This record follows a search for the pressure that brings the minimum direct gap of CaC2 (I4/mmm) to 2.524 eV, within 0.020 eV. All runs used SCAN in GPAW 26.7.0. Calculations are available only at the following settings: 0, 5, 10 and 15 GPa.

The first run, at 10 GPa, gives 2.369 eV. That is too low, and one run alone does not show which way to go, so a second run is made at 0 GPa. It gives 2.717 eV. From a linear estimate based on the last two runs, the target should lie at about 5.5 GPa. Running at 5 GPa, the closest available setting, gives 2.526 eV. With this result the target of 2.524 eV is met, and the search ends.